Our target is a work function of 4.850 eV, with a tolerance of 0.040 eV, somewhere among 10 films with (110) faces that contain tantalum. We calculate the candidates one by one with PBEsol in GPAW 26.7.0.

The table below lists the mean nearest-neighbour distance of every candidate, as known from earlier calculations.

| candidate | crystal structure | film | mean nearest-neighbour distance (Å) |
|---|---|---|---|
| TaAlOs2(110) | Heusler | 6.5 Å | 2.606 |
| Ta3Co2Mo(110) | Fmm2 | 8.5 Å | 2.481 |
| Ta2W3Si10(110) | – | 11 Å, Ta at the surface | 2.580 |
| TiTaC2(110) | P4/mmm | 4.4 Å | 2.132 |
| TaWMo(110) | I4mm | 6.7 Å | 2.680 |
| ZrTaSi4(110) | F222 | 6.4 Å | 2.502 |
| Ta(110) | bcc | 20.9 Å | 2.808 |
| ScTaB2(110) | Pmn2_1 | 8.4 Å | 2.067 |
| TaAlRu2(110) | P4/mmm | 8.7 Å | 2.591 |
| TaVRu2(110) | P4/mmm | 10.3 Å | 2.558 |

Among films with (110) faces that contain tantalum, a larger mean nearest-neighbour distance has mostly gone with a larger work function in earlier results, and the search uses this to choose the next candidate.

Our first calculation, for TaVRu2(110), gives a work function of 4.731 eV. The target lies above this result, so the search continues with TaAlOs2(110), which has a larger mean nearest-neighbour distance of 2.606 Å. It yields 4.852 eV. This crystal therefore meets the target of 4.850 eV, and the search is complete after two runs.